The search covers 9 crystals of space group P-42m. The goal is an estimated Vickers hardness within 0.20 GPa of 3.52 GPa, computed with PET-MAD-S 1.6 in UPET for one candidate after another.

From earlier calculations, the candidates have the following volumes per atom:

\begin{tabular}{lr}
\hline
candidate & volume per atom (Å³) \\
\hline
Al2GaBAs4 & 20.327 \\
B4Sb2AsP & 15.178 \\
AlGaB2As4 & 18.047 \\
In4AsP2N & 23.377 \\
In4AsPN2 & 20.736 \\
In4SbAsP2 & 28.527 \\
Al4Sb2AsP & 25.417 \\
Ga4Sb2AsP & 25.049 \\
In4SbAs2P & 29.240 \\
\hline
\end{tabular}

Earlier results for crystals of space group P-42m show that those with a larger volume per atom mostly have a lower estimated Vickers hardness. This guides the choice.

In4AsPN2 is calculated first and gives 5.24 GPa. The last result is above the target, so Ga4Sb2AsP follows, whose volume per atom of 25.049 Å³ is larger. It yields 5.50 GPa. The rule of thumb fails for Ga4Sb2AsP, whose result is further from the target. Since the volume per atom does not tell the whole story, the search continues. To bring the value down, the next choice has a larger volume per atom: In4SbAsP2, with 28.527 Å³, giving 3.81 GPa. The last two results, joined by a straight line, point to a volume per atom of roughly 29.124 Å³. Among those left, In4SbAs2P is closest at 29.240 Å³, and its result is 3.58 GPa. This crystal is the match, and the search concludes.